### Selection of crystals of space group Cm by bulk modulus

The target is a bulk modulus of 190 GPa, with a tolerance of 6 GPa. The candidates are 12 crystals of space group Cm. The bulk modulus comes from PET-OMat-S calculations in UPET 0.3.1, one crystal at a time.

The mean nearest-neighbour distances of the candidates come from earlier calculations. They are as follows.

```
candidate      mean nearest-neighbour distance (Å)
CaMnSeS                                       2.73
Cd3Hg3SeS5                                    2.59
Zr2Hf4CN5                                     2.26
In4SbAsP2                                     2.63
AlGa3In2Sb5As                                 2.67
Sn2Bi2Se5                                     2.83
Al2InB3Sb3As3                                 2.31
Si7Ge5                                        2.39
ZrTi7N4                                       2.09
Si9Ge                                         2.37
Mg3SnPb2Se3S3                                 2.77
TaVH                                          1.85
```

Within crystals of space group Cm, the bulk modulus is mostly lower where the mean nearest-neighbour distance is larger. Earlier results show this trend. It guides which candidate comes next. Starting with AlGa3In2Sb5As gives 43 GPa. Too low. ZrTi7N4 is chosen next for its smaller mean nearest-neighbour distance of 2.09 Å. The result is 191 GPa. This crystal is the match. The search took two runs.